Task: among 10 crystals that contain indium, find one with a formation energy of -2.71 eV/atom, within 0.06 eV/atom. Method: MACE-MPA-0. Program: MACE. One candidate per run.

Known values of mean nearest-neighbour distance from earlier calculations are given in the table for each candidate.

```
candidate,structure,mean nearest-neighbour distance (Å)
YAl2Ga2InP6,Cm,2.414
In2O3,Fdd2,2.126
Ti12In2SiSn,P-6m2,2.838
Ga2In2SbAsP2,Pmm2,2.515
In2NiCuAg4,Pmm2,2.817
Al3InO6,R3,1.908
In5Sb2As2P,Cm,2.682
In4Ni3Sn,P4mm,2.792
AlGa4InN6,Cm,1.955
Al3In3As4P2,C222,2.492
```

Earlier results for crystals that contain indium show a trend. Those with a larger mean nearest-neighbour distance mostly have a higher formation energy. This guides the choice of candidates.

1. Start with In5Sb2As2P. The run gives -0.18 eV/atom.
2. The last result is too high, so the search moves to a smaller mean nearest-neighbour distance. Al3InO6 (1.908 Å) gives -2.75 eV/atom.

The candidate Al3InO6 gives -2.75 eV/atom, which meets the target of -2.71 eV/atom. The search used two runs.